At which strain along [001] under uniaxial stress does the mean nearest-neighbour distance of HfTiO4 (P2/c) reach 1.9401 Å, to within 0.0004 Å? Calculations with MACE-MPA-0 in MACE 0.3.16 answer the question. The available runs cover -1, -0.5, 0, +0.5 and +1 % and nothing in between.

We start at 0 % and obtain 1.9381 Å.
So far the result is too low, and stretching a crystal usually moves its atoms apart. That points the search toward +1 %, where the value becomes 1.9425 Å.
A linear estimate based on the last two runs lands at about +0.45 %, so the next run uses +0.5 %, the nearest available setting. It gives 1.9403 Å.
With the target reached within the tolerance, no further runs are needed. In total the search took three runs.